For Sr2HfNbO6 (P4/mmm) we seek the pressure that brings its volume per atom to 13.731 Å³, allowing a tolerance of 0.030 Å³. The calculations are run with SevenNet-0 in SevenNet 0.13.0. Runs are available at 0, 3, 6 and 9 GPa only, so the answer must be sought among these settings.

A first calculation at 0 GPa yields 13.966 Å³. It is known that pressure lowers the volume per atom. With the present result too high, that points us towards 6 GPa, and the calculation there gives 13.491 Å³. The straight line through the last pair of points crosses the target at about 3.0 GPa, so the next run is at 3 GPa, the nearest setting. It yields 13.717 Å³. This meets the target of 13.731 Å³ within the tolerance, and the search ends after three runs.